At which biaxial strain in the (110) plane does Si (diamond) attain an in-plane stress of −5.99 GPa, to within 0.60 GPa? This was determined from LDA calculations performed with GPAW. Calculations are available only at the following settings: -3, -1.5, +1.5 and +3 %.

We began at +1.5 %, which yields 3.08 GPa. It is known that more stretching needs more tensile stress. As the value so far was too high, the search moved to −1.5 %, where the result was −3.25 GPa. From a linear estimate based on the last two runs, the target should be reached near −2.8 %. The run at −3 %, the nearest available setting, gives −6.31 GPa. The tolerance is thus satisfied, and the search terminates after three runs.

For reference, all calculations are collected below in the sequence in which they were carried out.

| strain (%) | in-plane stress (GPa) |
|---|---|
| 1.5 | 3.08 |
| −1.5 | −3.25 |
| −3 | −6.31 |